### A target substitution energy among bismuth-doped crystals

Among 12 bismuth-doped crystals, we look for a substitution energy of 2.1 eV with a tolerance of 0.1 eV. The substitution energy of each candidate is calculated with r2SCAN+D3(BJ) in VASP, one at a time. Earlier calculations give the change in volume per atom of each candidate, as listed below.

```
candidate,crystal structure,defect,change in volume (%)
NbSe2,P-6m2,"Bi-doped, cell of 36 atoms",0.613
Ti2SnS6,P-31m,"Bi-doped, cell of 27 atoms",3.834
TaSe2,R3m,"Bi-doped, cell of 24 atoms",0.923
GaSe,R3m,"Bi-doped, cell of 28 atoms",1.333
TiS3,P2_1/m,"Bi-doped, cell of 32 atoms",2.111
SnTeS,P3m1,"Bi-doped, cell of 24 atoms",1.340
Mo2TeS3,P3m1,"Bi-doped, cell of 24 atoms",0.157
HfS3,P2_1/m,"Bi-doped, cell of 32 atoms",2.772
TiMoSeS3,P3m1,"Bi-doped, cell of 24 atoms",3.702
TaMoSe4,P-6m2,"Bi-doped, cell of 24 atoms",0.915
PtSnSe3S,P3m1,"Bi-doped, cell of 24 atoms",0.180
GaIn3Te2Se2,P3m1,"Bi-doped, cell of 32 atoms",-0.362
```

Among bismuth-doped crystals, a larger change in volume per atom mostly goes with a higher substitution energy, as earlier results show. We use this to choose among the candidates.

Candidate 1 is Bi-doped GaIn3Te2Se2, with a calculated substitution energy of 1.5 eV. The value is short of the target, so a crystal with a larger change in volume per atom comes next. For Bi-doped PtSnSe3S, with 0.180 %, the result is 1.9 eV. From the last two results, a straight line points to a change in volume per atom near 0.451 %. Bi-doped NbSe2 is nearest among those left, with 0.613 %, and gives 2.0 eV. No further crystals need to be checked, because this result is within the tolerance. This crystal is the one that was looked for.